To find which of 8 crystals that contain silver reaches a density of states near the Fermi level of 0.54 states/eV per atom (within 0.02 states/eV per atom), I calculated candidates one after the other using optB88-vdW in CP2K 2026.2. The crystal structures were relaxed with PBEsol before these calculations. For guidance I had the mean atomic mass of all candidates already, as in this table.

| candidate | structure | mean atomic mass (u) |
|---|---|---|
| TiAg | P4/nmm | 77.9 |
| GaAgTeSe | Cm | 96.0 |
| AgInTe2 | R-3m | 119.5 |
| AgAu2 | P6_3/mmc | 167.3 |
| Ti4CuAg | P4/mmm | 60.5 |
| TiAgPd2 | Heusler | 92.1 |
| CuAg2Sn | Pm | 99.5 |
| AgAu2Sn | Cmcm | 155.1 |

For crystals that contain silver, previous results suggest that the mean atomic mass and the density of states near the Fermi level mostly move in opposite directions. Candidates with a higher mean atomic mass should therefore have a lower density of states near the Fermi level, and I chose on that basis.

The first candidate was TiAgPd2, and its density of states near the Fermi level came out as 0.96 states/eV per atom. The value was above the target. Going to a higher mean atomic mass meant AgAu2Sn, at 155.1 u, which gave 0.30 states/eV per atom. Going by a straight line through the last two results, a mean atomic mass of about 132.2 u should hit the target. That made AgInTe2, with 119.5 u, the next choice, and it gave 0.54 states/eV per atom. That puts it within the tolerance, so I stopped the search with this crystal.